Target: mean nearest-neighbour distance of MgZnSe2 (Cm) equal to 2.4665 Å, tolerance 0.0010 Å. Variable: biaxial strain in the (100) plane. Method: PBEsol. Program: VASP. Runs are available only at the following settings: -1.6, -0.8, 0, +0.8 and +1.6 %.

First run: setting 0 %, result 2.4738 Å. The current result is too high. It is known that stretching a crystal usually moves its atoms apart. Accordingly, -0.8 % is chosen next. Result: 2.4666 Å. This value lies within the tolerance around the target of 2.4665 Å, so the search stops here.